## Crystals that contain sulfur: finding a match for a target mean nearest-neighbour distance

Here we have 12 crystals that contain sulfur, and we want the one whose mean nearest-neighbour distance is 2.673 Å, within 0.010 Å. We'll compute mean nearest-neighbour distance candidate by candidate with PBE in VASP. We already have the mean atomic mass for every candidate, listed below.

| candidate | structure | mean atomic mass (u) |
|---|---|---|
| MgAlIn3CdS8 | R3m | 54.62 |
| Zn2CdS3 | I-4m2 | 56.56 |
| CdPbS2 | P3m1 | 95.93 |
| Ti3S2 | R32 | 41.54 |
| Zr3TiS2O6 | Pm | 40.14 |
| TiNb3S8 | C2/m | 48.59 |
| LiZrS2 | R3m | 40.57 |
| ZrTi2Pb3S9 | P-3m1 | 73.14 |
| LuAuSeS | R3m | 120.74 |
| CdGe3Te2S2 | P4/mmm | 81.20 |
| MoTeS | F-43m | 85.20 |
| Hg4TeSe2S | Pm | 140.00 |

Earlier results for crystals that contain sulfur show that those with a higher mean atomic mass mostly have a larger mean nearest-neighbour distance. We can use that to guide the choice.

We start with CdPbS2, and its mean nearest-neighbour distance comes out at 2.642 Å. This is too low. A crystal with a higher mean atomic mass is next. This is LuAuSeS, with a mean atomic mass of 120.74 u. It gives 2.599 Å. So LuAuSeS took us further from the target, even though mean atomic mass said otherwise. Mean atomic mass is only a rough guide, and the search continues. Since the result is below the target, we pick Hg4TeSe2S with its higher mean atomic mass of 140.00 u. That gives 2.673 Å. So the search stops here: this crystal is the one, found after three runs.